For Al5AgS8 (F-43m), the pressure was sought at which the minimum direct gap equalled 1.581 eV to within 0.020 eV. The minimum direct gap was calculated with optB88-vdW using CP2K. Structural relaxation had been carried out separately, with PBE, prior to these calculations. Only the settings 0, 3, 6, 9 and 12 GPa were accessible to the calculations.

The search began at 0 GPa, where the result was 1.360 eV. Since the first run already lay at an end of the range and fell below the target, the remaining choices lay on a single side. The search moved to 6 GPa, where the result was 1.588 eV. This value satisfied the tolerance set for the target, and the search finished after two runs in total. From interpolation between the results, the value of 1.581 eV itself would be obtained at roughly 5.82 GPa.